# Which biaxial strain in the (001) plane gives AlIn4N5 (C2/m) the strain normal to the plane we want

Goal: find the biaxial strain in the (001) plane at which the strain normal to the plane of AlIn4N5 (C2/m) is -0.695 %, give or take 0.200 %. The calculations are done with PBEsol in VASP. Runs can only be done at the following settings: -2, -1, +1 and +2 %.

Our first run is at +2 %, with a result of -1.434 %. So far the result is too low. The physics helps here: a crystal that is stretched in a plane usually gets thinner across it. Following that, we go to -1 %, which gives 0.789 %. A straight line through the last two runs reaches the target at about +1.0 %. The nearest available setting is +1 %, which gives -0.740 %. That lands within the tolerance, so we are done after three runs.